Finding a crystal with the required band gap among crystals of four elements

Find which of 8 crystals of four elements has a band gap within 0.100 eV of 5.052 eV. Each candidate is calculated in turn, using PBE0 in VASP 6.6.1. The crystal structures had previously been relaxed with PBEsol. The candidates are listed below with their mean atomic mass, which is known beforehand.

| candidate | mean atomic mass (u) |
|---|---|
| MgZnCd2O4 (Pm) | 47 |
| Sr2TiSnO6 (P4/mcc) | 44 |
| AlGaIn3As5 (Cm) | 82 |
| Sr2LaTaO6 (R-3) | 59 |
| ZnCdTeSe (Pmm2) | 96 |
| AlInAg2Se4 (I-4) | 84 |
| SrZrAl2O6 (R32) | 33 |
| Li2HSeCl (Imma) | 26 |

In earlier results for crystals of four elements, the mean atomic mass and band gap mostly move in opposite directions, a higher mean atomic mass going with a smaller band gap. This shapes the choice.

Starting with AlGaIn3As5, the calculated band gap is 1.556 eV. Since the value falls short of the target, we choose a lower mean atomic mass: SrZrAl2O6 (33 u), which gives 5.886 eV. A straight line through the last two results puts the target at a mean atomic mass of about 42 u. Of those left, Sr2TiSnO6 is nearest (44 u) and gives 5.062 eV. This crystal therefore meets the requirement, which ends the search.